### GaIn6Sb7 (R3m): setting the strain normal to the plane with the biaxial strain in the (0001) plane

Using PBE in the unnamed plane-wave code, we look for the biaxial strain in the (0001) plane that brings the strain normal to the plane of GaIn6Sb7 (R3m) to 0.923 %, with a tolerance of 0.090 %. The available settings are limited to -1.6, -0.8, +0.8 and +1.6 %.

The first run, at +0.8 %, gives −0.434 %. Our current value is too low, and a crystal that is stretched in a plane usually gets thinner across it. The search therefore moves to −0.8 %, which gives 0.451 %. A straight line through the last two runs reaches the target at about −1.65 %. The nearest setting available is −1.6 %, which gives 0.906 %. The result is close enough to the target, so we are done after three runs.